## Locating the thickness of a film with (11-20) faces at which RbSrCO3F (P-6m2) attains a target ionisation energy

This study identifies, by calculation, the thickness of a film with (11-20) faces required for the ionisation energy of RbSrCO3F (P-6m2) to equal 5.553 eV within 0.007 eV. All runs use r2SCAN as implemented in the unnamed code. The settings considered here are limited to 5.3, 7.9, 10.5 and 13.2 Å.

The first calculation, at 7.9 Å, gives 5.490 eV. With the result too low and only one point available, the trend cannot be inferred, so we also calculate at 5.3 Å, obtaining 5.392 eV. Since the last step led away from the target, the search moves to the other side, at 10.5 Å, where the value is 5.534 eV. The last step went the right way but stopped short of the target, so 13.2 Å is tried next, returning 5.552 eV. This value meets the target within the tolerance, and no further calculations are required.